We ask at which biaxial strain in the (0001) plane the density of TaN (P-62m) reaches 14.6 g/cm³ within 0.1 g/cm³, and answer this with revTPSS calculations in VASP 6.6.1. We compute this quantity only at -3, -2, -1 and 0 %.

The first run, at −3 %, gives 14.9 g/cm³. So far the value is too high. The known trend that stretching a crystal usually lowers its density points toward −2 %, and the run there produces 14.7 g/cm³. The result meets the tolerance, and no further runs are needed.